# Solution: choosing the pressure that gives CsInSO (Pmm2) its wanted minimum direct gap

Sought is the pressure that brings the minimum direct gap of CsInSO (Pmm2) to 1.68 eV, to within 0.01 eV, as calculated with HSE06@PBE in GPAW. All structures come from an earlier relaxation with PBE, a different method. Results can be obtained for 0, 1.5, 3 and 4.5 GPa, and for no other settings.

A first calculation at 0 GPa yields 1.42 eV. Result of the first run: too low, at an extreme setting. That leaves the settings on one side only. Next: 3 GPa, which gives 1.61 eV.

By a linear estimate from the last two runs, the target lies near 4.1 GPa. The closest setting available, 4.5 GPa, gives 1.68 eV. That result is close enough to the target of 1.68 eV, and the search stops after three runs.